**Which strain along [0001] under uniaxial stress brings the transverse strain of CdSe (wurtzite) to a set value?**

At which strain along [0001] under uniaxial stress does the transverse strain of CdSe (wurtzite) reach −0.610 %, within 0.060 %? You answer this with PBEsol calculations in GPAW. You can run the calculation only at -2, -1, +1 and +2 %.

At +1 %, the first calculation yields −0.315 %. So far the result is too high. We know that a crystal that is stretched in one direction usually shrinks across it. This tells us which side to search, and the next run uses +2 %, which gives −0.624 %. That meets the target within the tolerance. The search ends here, after two runs. Exactly −0.610 % corresponds to about +1.95 %, interpolated between the runs.